We seek the share of Cd replaced by Hg for which the effective electron mass of Cd2PbTe2Se (Cm) equals 0.266 mₑ within 0.006 mₑ. The calculations are done with LAK using VASP. Before these calculations, all structures had been relaxed with r2SCAN. Runs were possible only at the settings 0, 25, 50, 75 and 100 %.

Run one is at 25 %, with a result of 0.288 mₑ. The target is lower than this. A second point at 50 % is taken to find the direction. It returns 0.266 mₑ. The tolerance is met, and the search stops after two runs.